## Finding a crystal with a set effective electron mass among crystals that contain antimony

To find the crystal among 13 crystals that contain antimony whose effective electron mass is 0.617 mₑ, within 0.020 mₑ, the candidates were calculated one by one with VASP at the PBEsol level. The table below gives the band gap for each candidate, taken from earlier calculations.

<table>
<tr><th>candidate</th><th>structure</th><th>band gap (eV)</th></tr>
<tr><td>Al3Ga2SbAs4</td><td>I-4m2</td><td>0.8</td></tr>
<tr><td>Al5InSb6</td><td>P31m</td><td>0.8</td></tr>
<tr><td>K5BaSrSb3</td><td>I-4m2</td><td>0.5</td></tr>
<tr><td>Zn2SbAsO7</td><td>C2/m</td><td>1.2</td></tr>
<tr><td>BaSrScSbO6</td><td>R3</td><td>3.7</td></tr>
<tr><td>NaSbTeSe</td><td>R3m</td><td>0.8</td></tr>
<tr><td>Al8Sb4As3P</td><td>I-4m2</td><td>0.6</td></tr>
<tr><td>KAgSb2S4</td><td>C2</td><td>0.6</td></tr>
<tr><td>Al3GaSbAs3</td><td>Ima2</td><td>0.5</td></tr>
<tr><td>Zr2TlSbO6</td><td>Amm2</td><td>2.6</td></tr>
<tr><td>K4Mg4Sb3P</td><td>I4mm</td><td>1.3</td></tr>
<tr><td>LiAgSb2F12</td><td>R-3m</td><td>1.8</td></tr>
<tr><td>Ta3NbRu4Sb4</td><td>P-43m</td><td>0.5</td></tr>
</table>

The choice of candidates was guided by earlier results for crystals that contain antimony, which show that those with a larger band gap mostly have a larger effective electron mass as well.

1. I started with Al3GaSbAs3, and its effective electron mass comes out as 0.135 mₑ.
2. This is too low, so the next candidate should have a larger band gap: Zr2TlSbO6, with a band gap of 2.6 eV, which gives 0.368 mₑ.
3. Because the last result is too low, BaSrScSbO6 was taken next, as its band gap of 3.7 eV is larger, and the calculation gives 0.606 mₑ.

This is close enough to the target of 0.617 mₑ, so this crystal is the one that was sought, found after three runs.